The biaxial strain in the (0001) plane at which Li3P (P6_3/mmc) reaches the wanted volume per atom

To find the biaxial strain in the (0001) plane that gives Li3P (P6_3/mmc) a volume per atom of 14.59 Å³ (within 0.06 Å³), I ran GPAW with PBEsol+D3 at several settings. Keep in mind that the settings are limited to -2, -1, 0, +1 and +2 %.

I started at 0 %. That gave 14.00 Å³. The value is too low. From physics, stretching a crystal usually gives it more volume. So the next run uses +2 %. The result is 14.56 Å³. This lies within the tolerance of the target. The search took two runs.